This search asks which of 13 sheets that contain tellurium reaches an effective hole mass of 0.753 mₑ, within 0.020 mₑ. The effective hole mass is computed for a single candidate at each step, with r2SCAN+rVV10 in VASP. Here is the minimum direct gap of each candidate, as found in earlier calculations.

```
candidate,form,minimum direct gap (eV)
PbBi2Te4,2 layers,0.93
MoTeSe,single layer,1.38
Sb4Te2Se3S,single layer,1.11
ScInTe3,single layer,1.00
InTe,2 layers,1.50
SnSb2Te4,single layer,0.79
Ge2Sb4Te5Se3,single layer,0.86
WTe2,3 layers,1.10
SnSb2Te2Se2,single layer,0.57
SnPbTe2,single layer,1.11
MoTe2,single layer,1.17
ScGeBiTe4,single layer,1.05
BiSbTe2S,single layer,1.31
```

We let earlier results for sheets that contain tellurium guide the choice. In those, the ones with a larger minimum direct gap mostly have a larger effective hole mass.

For SnSb2Te4, the first candidate, we obtain 0.162 mₑ.

That is too low, so the next candidate should have a larger minimum direct gap: WTe2, with 1.10 eV. It gives 0.382 mₑ.

We need to go up, so we try a larger minimum direct gap: BiSbTe2S at 1.31 eV, which gives 0.292 mₑ.

The result for BiSbTe2S moved away from the target, against the rule of thumb, so the minimum direct gap is not all that counts. The search goes on. Since the result is below the target, we pick a crystal with a larger minimum direct gap, namely InTe (1.50 eV). It gives 2.002 mₑ.

A linear estimate from the last two results points to a minimum direct gap near 1.36 eV. Among those left, MoTeSe is closest with 1.38 eV, and its result is 0.758 mₑ.

That meets the target of 0.753 mₑ, and this crystal is the one we were after.